### Exercise: the strain along [100] under uniaxial stress that gives W3Mo5 (Cmm2) a chosen density

At what strain along [100] under uniaxial stress is the density of W3Mo5 (Cmm2) equal to 13.822 g/cm³, within 0.010 g/cm³? We answer with PBEsol runs in Quantum ESPRESSO 7.5. We may compute the crystal at 0, +1.2, +2.4 and +3.6 % and at no other setting.

We begin at +1.2 % and obtain 13.747 g/cm³.

The value is too low. We know that stretching a crystal usually lowers its density, so 0 % is the setting to try, and it yields 13.816 g/cm³.

Close enough to 13.822 g/cm³, within the tolerance. Done.